There are 17 films that contain thallium to choose from. The aim is an electron affinity of 2.568 eV, within 0.090 eV. Candidates are calculated one after the other with r2SCAN in VASP 6.6.1. The table below gives the band gap of each candidate, taken from earlier calculations.

\begin{tabular}{lrrr}
\hline
candidate & crystal structure & film & band gap (eV) \\
\hline
Tl2CdGeTe4(100) & I-42m & 12.5 Å & 1.1 \\
CsTlICl(110) & P4mm & 3.4 Å & 3.3 \\
GaTlTe2(100) & I4/mcm & 4.2 Å & 1.1 \\
YTlS2(11-20) & R-3m & 7.9 Å & 2.2 \\
TlPbI3(110) & Cmcm & 8.7 Å & 2.9 \\
TlAgSe(010) & Pnma & 4.6 Å & 1.2 \\
Tl3AsSe2S(010) & Cm & 9.6 Å & 1.6 \\
TlCuSe2(110) & I-42d & 6.2 Å & 0.3 \\
ScTlS2(11-20) & P6\_3/mmc & 3.7 Å & 3.0 \\
InTlTe2(101) & I4/mcm & 10.9 Å & 1.1 \\
AlInTl2Se4(100) & I-42m & 4.0 Å & 1.4 \\
TlBS3(010) & P2\_1/c & 11.8 Å & 2.3 \\
TlCl(001) & rock salt & 9.5 Å & 3.1 \\
Tl3AsSe3(11-20) & R3m & 14.7 Å & 1.3 \\
TlI(110) & CsCl type & 11.9 Å & 2.2 \\
TaTlS3(010) & Pnma & 3.5 Å & 1.6 \\
InTlS2(100) & I4/mcm & 15.5 Å & 1.4 \\
\hline
\end{tabular}

The choice is guided by a trend. For films that contain thallium, those with a larger band gap mostly show a smaller electron affinity.

1. We begin with Tl3AsSe2S(010). The result is 3.232 eV.
2. Too high. We move to a larger band gap and select YTlS2(11-20), with 2.2 eV. There the value is 2.790 eV.
3. A linear estimate from the last two results points to a band gap near 2.5 eV. The closest candidate left is TlBS3(010), with 2.3 eV. Its value is 2.663 eV.
4. This is too high. The next candidate should have a larger band gap. We take TlPbI3(110), with a band gap of 2.9 eV. It gives 3.297 eV.
5. The rule of thumb fails for TlPbI3(110). Its result lies further from the target. So the band gap is only a partial guide, and the search continues. To bring the value down toward the target, we move to a larger band gap with CsTlICl(110), whose band gap is 3.3 eV. Its result is 1.836 eV.
6. Drawing a straight line through the last two points, we expect the target at a band gap of roughly 3.1 eV. We take TlCl(001) (3.1 eV), the nearest remaining. The result is 2.604 eV.

This is the crystal we were looking for.